Search over strain along [1-100] under uniaxial stress for a target band gap of TiSiC2 (P3m1)

At which strain along [1-100] under uniaxial stress does the band gap of TiSiC2 (P3m1) reach 0.86 eV, within 0.01 eV? PBE calculations in GPAW 26.7.0 are used to find out. The accessible settings are limited to -2.4, -1.6, -0.8 and 0 %.

A first calculation at 0 % returns 0.97 eV. Since the first run, at the extreme setting, came out too high, the search can only move in one direction. -0.8 % comes next and gives 0.93 eV. The last two runs, joined by a straight line, point to about -2.20 %. At -2.4 %, the nearest setting available, the result is 0.85 eV. The tolerance is met, and the search concludes.